It is to be found which of 12 crystals that contain silicon reaches a formation energy of -2.72 eV/atom to within 0.10 eV/atom. For this, PBE+D3(BJ) calculations in CP2K 2026.2 are run on one candidate at a time.

For each candidate, the volume per atom has been determined in earlier calculations. These values are collected in the table below.

```
candidate,volume per atom (Å³)
Si2SnC (Pmn2_1),17.8
Si4GeC3 (P-43m),12.6
SiGeSn2O8 (Cmm2),10.6
MgSiO3 (R3c),8.5
Li4SiSnAs4 (Amm2),20.0
Si2Ge3Sn3 (Pmm2),26.9
MgSiN2 (Pna2_1),10.7
SiO2 (P1),17.0
Ag2HgSi (F-43m),18.1
Si4SnC5 (P3m1),11.4
SnSiO4 (I4_1md),10.2
Si5PbC6 (P31m),11.4
```

Earlier results for crystals that contain silicon show that those with a larger volume per atom mostly have a higher formation energy. This trend is used to guide the choice of candidates. A first calculation was made for SnSiO4, giving -1.98 eV/atom. Since the result was too high, MgSiO3 was chosen next for its smaller volume per atom of 8.5 Å³. A value of -2.65 eV/atom was obtained. The result matches the target, -2.72 eV/atom, and this crystal is accepted. The search is completed after two runs.